**Looking through crystals that contain sulfur for a target value of minimum direct gap**

Target: a minimum direct gap of 1.6 eV, within 0.1 eV, for one of 11 crystals that contain sulfur. Calculations are done one at a time with rSCAN in VASP. Before these calculations, all structures had been relaxed using rev-vdW-DF2. Candidates with their known mean atomic mass:

```
candidate   structure  mean atomic mass (u)
ZnPbS2          P-6m2                 84.17
ZrPbS4           P3m1                 71.11
Zr2SeS3          P3m1                 59.60
Ge4Se3S            Pm                 69.94
GeSb2Te2S2        R3m                 90.78
Pb2SeS         P4/mmm                131.36
ZnSnS2          P-6m2                 62.05
Sn3SeS2          C2/m                 83.20
Pb2SeS           Amm2                131.36
MgSnS2           P4mm                 51.78
WS2          P6_3/mmc                 82.65
```

Guide for the choice: in earlier results for crystals that contain sulfur, a higher mean atomic mass mostly comes with a smaller minimum direct gap.

1. Starting with Ge4Se3S, the minimum direct gap comes out at 1.0 eV.
2. The result lies below the target. The next candidate therefore has a lower mean atomic mass: MgSnS2, at 51.78 u, which gives 1.5 eV.

It meets the target of 1.6 eV. This is the crystal sought.